Crystals that contain hafnium: screening by effective electron mass

This entry searches 15 crystals that contain hafnium for an effective electron mass of 1.510 mₑ, allowing a deviation of 0.030 mₑ. Each candidate is calculated separately with PBE in GPAW. Structural relaxation preceded these calculations and was carried out with PBEsol. Previous calculations have established the minimum direct gap of all candidates. The values are collected in the table that follows.

| candidate | structure | minimum direct gap (eV) |
|---|---|---|
| ZrHfPb2O6 | P4mm | 2.49 |
| BaSrHfTiO6 | F-43m | 2.54 |
| Zr2HfO6 | C2 | 4.71 |
| ZrHfSiGeO8 | I-4m2 | 5.01 |
| HfSiSnO6 | P1 | 3.44 |
| HfGe2N4 | Pm | 1.73 |
| ZrHf3O8 | C222 | 4.34 |
| HfSi5N8 | Pm | 3.09 |
| HfSi2GeO8 | Pm | 1.98 |
| HfSiGe2O8 | Pmmm | 1.60 |
| HfSi2N4 | R3m | 2.45 |
| Hf3SnO8 | Amm2 | 3.16 |
| HfZn2GeO6 | R3 | 3.13 |
| Hf2In2O7 | C2/m | 2.74 |
| HfZnCu2S4 | I-4 | 1.60 |

Within crystals that contain hafnium, earlier calculations show that a larger effective electron mass mostly accompanies a larger minimum direct gap. Candidates are chosen with this in mind. Zr2HfO6 is calculated first and gives 0.730 mₑ. Since the value is too low, ZrHfSiGeO8 is calculated next, its minimum direct gap (5.01 eV) being larger. The result is 1.490 mₑ. The search thus ends with this crystal, whose value matches the target of 1.510 mₑ within the tolerance.